At which share of Mg replaced by Zn does the band gap of MgO (rock salt) reach 3.19 eV, within 0.10 eV? This was determined by PBE0@PBE calculations in GPAW 26.7.0. The geometries were taken from an earlier relaxation performed with PBE. The setting may take the values 0, 25, 50, 75 and 100 % and no others.

A first calculation at 0 % gives a value of 6.87 eV. With the first run at the outermost setting and its value too high, only settings on the opposite side are left to consider. The next run, at 25 %, gives 4.72 eV. According to a straight line through the last two values, the target should be met at roughly 43 %. The run at 50 %, the nearest setting available, gives 3.98 eV. From a linear estimate based on the last two runs, about 77 % is expected to give the target. The calculation is therefore run at 75 % and returns 3.50 eV. Fitting a straight line to the two most recent points suggests about 91 %. The closest setting that can be used is 100 %, where the result is 3.19 eV. The search ends at 100 %, where the value of 3.19 eV meets the target. In total, five runs were needed.